The goal is a density of states near the Fermi level of 0.357 states/eV per atom for TiSi2 (Cmcm), within 0.020 states/eV per atom. We vary the thickness of a film with (001) faces and calculate with PBE in GPAW. Calculations are available only at 3.6, 5.4, 7.2 and 9 Å.

Run one uses 5.4 Å and gives 0.517 states/eV per atom. This exceeds the target. A single run gives no direction. At 3.6 Å, the result is 0.753 states/eV per atom. This step went in the wrong direction. At 9 Å, on the other side, the result is 0.364 states/eV per atom. This is within the tolerance of the target, so the search stops.